Calculations with AM05 in SIESTA 5.4.2 were made one candidate at a time to find which of 10 films with (100) faces had an electron affinity of 0.761 eV, with a tolerance of 0.070 eV.

The table below lists the mean nearest-neighbour distance of the candidates, taken from earlier calculations.

| candidate | crystal structure | film | mean nearest-neighbour distance (Å) |
|---|---|---|---|
| Cd2SeS(100) | Pmn2_1 | 8.6 Å | 2.5240 |
| TiSnO4(100) | I-4m2 | 3.9 Å | 1.9135 |
| Zn5TeSe2S2(100) | I-4m2 | 6.1 Å | 2.3925 |
| BaIF(100) | P4/nmm | 13.8 Å | 2.9194 |
| GaIn4As4P(100) | I-4m2 | 6.3 Å | 2.5787 |
| Ga2O3(100) | – | 12 Å, Ga at the surface | 1.8812 |
| NbCuO3(100) | C2/m | 10.2 Å | 1.8632 |
| ZrHfO4(100) | P2_1 | 10.1 Å | 2.0519 |
| Ga3InO6(100) | – | 12 Å, In at the surface | 1.8985 |
| Si3Sn2C(100) | Imm2 | 11.2 Å | 2.1551 |

Previous results had indicated that, among films with (100) faces, a larger mean nearest-neighbour distance usually meant a smaller electron affinity, and candidates were chosen with this in view.

The first candidate was Ga3InO6(100), whose electron affinity came out at 4.805 eV. Too high a value led to BaIF(100), whose mean nearest-neighbour distance of 2.9194 Å was larger. The calculation gave 0.745 eV. The crystal examined last was accordingly the one being looked for.